Finding a suitable maximum zone-centre phonon frequency without LO shift among crystals of space group P2_1

The aim is to find, among 12 crystals of space group P2_1, a crystal with a maximum zone-centre phonon frequency without LO shift of 363 cm⁻¹, allowing 20 cm⁻¹. Calculations with PET-OMat-S in UPET are done for one candidate after another.

For every candidate, the mean atomic mass is known in advance and is given in the following table.

| candidate | mean atomic mass (u) |
|---|---|
| PdIrGe2 | 111.0 |
| Ni2TeCS2 | 53.5 |
| Re2SiGe | 118.3 |
| NbMnSn2 | 96.3 |
| CoRuSi2 | 54.0 |
| MgAlPt2 | 110.4 |
| MnPtSiGe | 87.7 |
| PdWGe2 | 108.9 |
| CoIrGe2 | 99.1 |
| CoIrSi2 | 76.8 |
| Al2GaSbN2 | 45.6 |
| CoReGe2 | 97.6 |

For crystals of space group P2_1, earlier results indicate that the maximum zone-centre phonon frequency without LO shift is mostly lower where the mean atomic mass is higher. This relation helps in choosing which candidate to try.

For Ni2TeCS2, the first candidate, the calculated maximum zone-centre phonon frequency without LO shift is 769 cm⁻¹.

As the value is too high, the next candidate should have a higher mean atomic mass. For PdIrGe2, with 111.0 u, the calculation gives 204 cm⁻¹.

A linear estimate from the last two results suggests a mean atomic mass near 94.8 u. The closest remaining candidate is NbMnSn2, with 96.3 u, which yields 219 cm⁻¹.

This is too low, so a crystal with a lower mean atomic mass is chosen next: CoIrSi2, with a mean atomic mass of 76.8 u. It gives 412 cm⁻¹.

Fitting a straight line to the last two results places the target at a mean atomic mass of about 81.8 u. Among those left, MnPtSiGe with 87.7 u comes closest, and the calculation returns 395 cm⁻¹.

After five runs, the search closes without finding the crystal it was looking for. Judging from the results and the guiding rule, that crystal should have a mean atomic mass somewhere between 87.7 u and 96.3 u, yet no remaining candidate lies in this interval. The nearest value obtained was 395 cm⁻¹, for MnPtSiGe.